This record covers a search among 13 crystals of four elements for a density of 3.308 g/cm³ within 0.300 g/cm³. The density of each candidate was calculated individually, using optB88-vdW in CP2K. The mean atomic mass of each candidate was already known and is listed below.

| candidate | structure | mean atomic mass (u) |
|---|---|---|
| TiNbSiGe | Pmmm | 60.4 |
| HfSn2Se3S3 | Cm | 83.2 |
| Ti3Br4Cl2F6 | C2/m | 43.2 |
| Al2InBP4 | P3m1 | 37.9 |
| InPbAsI2 | P-6m2 | 130.1 |
| AlGa4SbAs4 | Cm | 72.7 |
| Al3GaAs2P2 | P3m1 | 45.3 |
| Zn3CdSeS3 | Cm | 60.5 |
| ZnIn4SnN6 | Cm | 60.6 |
| IrRuSiGe | P4mm | 98.5 |
| ZrNbSiC | R3m | 56.1 |
| W2Mo2Te5S3 | Pm | 107.8 |
| TiTaCN | P3m1 | 63.7 |

For crystals of four elements, earlier results indicated that the density was mostly higher where the mean atomic mass was higher. The search made use of this.

The initial candidate, W2Mo2Te5S3, yielded a density of 7.360 g/cm³.

The value was above the target. TiTaCN followed, with a lower mean atomic mass of 63.7 u, and yielded 9.729 g/cm³.

TiTaCN did not follow the rule of thumb: its result moved away from the target. The mean atomic mass alone was therefore not decisive, and further candidates were calculated. Since the value exceeded the target, Al2InBP4 was chosen for its lower mean atomic mass of 37.9 u. The result was 3.148 g/cm³.

The result met the target of 3.308 g/cm³ within the tolerance, so this was the crystal being sought.